For 12 films that contain hafnium, the task is to find one whose work function equals 3.394 eV within 0.080 eV, by calculating the work function of single candidates in VASP with PBE. The table below lists the mean nearest-neighbour distance of the candidates, as determined in earlier calculations.

| candidate | crystal structure | film | mean nearest-neighbour distance (Å) |
|---|---|---|---|
| HfTiSi4(110) | F222 | 8.5 Å | 2.5418 |
| HfCo2Si2(100) | I4/mmm | 7.5 Å | 2.3378 |
| ZrHfCo4Si4(010) | C2/m | 3.7 Å | 2.3176 |
| HfSi(001) | Pnma | 10.5 Å | 2.5648 |
| HfC(001) | rock salt | 18.6 Å | 2.2848 |
| Hf3CN2(100) | C2/m | 4.9 Å | 2.2304 |
| Zr2HfCN2(001) | Immm | 14.7 Å | 2.2433 |
| ZrHfN2(110) | P4/mmm | 4.6 Å | 2.2170 |
| HfNbC2(11-20) | R-3m | 4.8 Å | 2.1979 |
| HfTiC(100) | Cmmm | 14.1 Å | 2.1648 |
| Hf4CN(100) | Cmmm | 7.6 Å | 2.2334 |
| HfReTe2S2(110) | Imm2 | 15.8 Å | 2.5281 |

In earlier results for films that contain hafnium, the mean nearest-neighbour distance and the work function mostly rise together: a larger mean nearest-neighbour distance goes with a larger work function. This trend is used in selecting the next candidate.

HfTiSi4(110) was calculated first and yielded 4.093 eV.

To bring the value down, the search moved to a smaller mean nearest-neighbour distance: HfCo2Si2(100), with 2.3378 Å, gave 4.575 eV.

This step, with HfCo2Si2(100), went the wrong way despite the rule of thumb, and the mean nearest-neighbour distance alone clearly does not settle the matter. The search is continued. Since the value was above the target, HfTiC(100) was tried next, with a smaller mean nearest-neighbour distance of 2.1648 Å. The result was 3.435 eV.

The target of 3.394 eV is thereby met within the tolerance, and this crystal is identified as the one sought.